Finding the biaxial strain in the (100) plane that gives La4TeS3O4 (Cm) a chosen volume per atom

This section searches for the biaxial strain in the (100) plane that brings the volume per atom of La4TeS3O4 (Cm) to 20.73 Å³, to within 0.03 Å³, using PBE calculations in VASP. The choice is limited to -1, -0.5, 0, +0.5 and +1 %, since these are the only settings at which runs can be made.

Starting at +1 %, the calculation gives 20.98 Å³.

It is known that stretching a crystal usually gives it more volume. As the value obtained so far is too high, the search moves to +0.5 %, and the result there is 20.85 Å³.

A straight line through the last two runs reaches the target at about +0.04 %. The nearest available setting is 0 %, which gives 20.72 Å³.

The target, 20.73 Å³, is reached within the tolerance, so the search ends.